This entry seeks the thickness of a film with (110) faces at which MoSiGe (I4mm) has a density of states near the Fermi level of 0.72 states/eV per atom. A deviation of 0.01 states/eV per atom is accepted. The runs use PBEsol in GPAW. The permitted settings are 4.6, 6.9, 9.2 and 11.5 Å. Runs at other settings are not possible.

At 11.5 Å the result is 0.54 states/eV per atom. The first setting tried was the outermost one available. The value it produced was too low. Only one direction is left open. The next run uses 9.2 Å and returns 0.55 states/eV per atom. More of the same change is needed. At 6.9 Å the value is 0.72 states/eV per atom. The result matches the target of 0.72 states/eV per atom within the tolerance. The search stops after three runs.